The biaxial strain in the plane normal to [001] at which the volume per atom of MoP (P-6m2) equals 14.02 Å³ within 0.04 Å³ is sought. Calculations are carried out with PBEsol in the unnamed plane-wave code. Runs are restricted to the settings -1.55, -1.13, -0.61, 0, +0.29, +1.38, +2.05 and +2.13 %.

A first calculation at +1.38 % yields 14.40 Å³. Because stretching a crystal usually gives it more volume and the current value is too high, +0.29 % is chosen for the next run. It yields 14.19 Å³. The last two runs are joined by a straight line, which meets the target at roughly -0.592 %. A run at -0.61 %, the nearest available setting, yields 14.02 Å³. With this result inside the tolerance, the search is complete after three runs.